### Films with (010) faces with a chosen ionisation energy

Among 14 films with (010) faces, one is wanted with an ionisation energy of 4.4 eV, give or take 0.1 eV. The ionisation energy comes from RPBE calculations in GPAW 26.7.0, run for one candidate at a time. The structures used here come from an earlier relaxation with PBEsol.

From earlier calculations, the candidates have the following values of band gap.

| candidate | crystal structure | film | band gap (eV) |
|---|---|---|---|
| HfTiO4(010) | P2_12_12 | 5.1 Å | 3.0 |
| GaInN2(010) | Cm | 5.0 Å | 0.7 |
| GaIn2As2P(010) | Cm | 8.3 Å | 1.2 |
| Ta2O5(010) | Pmmn | 19.5 Å | 0.8 |
| Si3Sn(010) | Fmm2 | 19.2 Å, H-capped | 0.5 |
| AlInAsP(010) | Cc | 8.2 Å | 1.4 |
| AlIn2P3(010) | Imm2 | 12.2 Å | 1.4 |
| Al5As2P3(010) | Imm2 | 9.8 Å | 1.0 |
| AlGa3As2P2(010) | Cm | 5.9 Å | 0.4 |
| Ga4Sb2AsP(010) | Cm | 4.1 Å | 1.4 |
| AlInCu2O4(010) | C2/m | 6.1 Å | 0.5 |
| AlGa2Sb3(010) | Imm2 | 19.5 Å | 0.6 |
| TiGeO4(010) | Cmmm | 12.9 Å | 1.4 |
| GeSnO4(010) | Cmmm | 9.8 Å | 1.0 |

In earlier results for films with (010) faces, the ones with a larger band gap mostly had a higher ionisation energy as well. This serves as a guide for the search.

Starting with TiGeO4(010), the calculation gives 7.6 eV. To bring the value down, a crystal with a smaller band gap is needed. Si3Sn(010), with a band gap of 0.5 eV, gives 4.2 eV. The last two results, joined by a straight line, suggest a band gap of about 0.6 eV. Next is therefore AlGa2Sb3(010), at 0.6 eV, the nearest remaining candidate, giving 4.3 eV. The result falls within the tolerance, so this crystal is the answer and no more candidates need checking.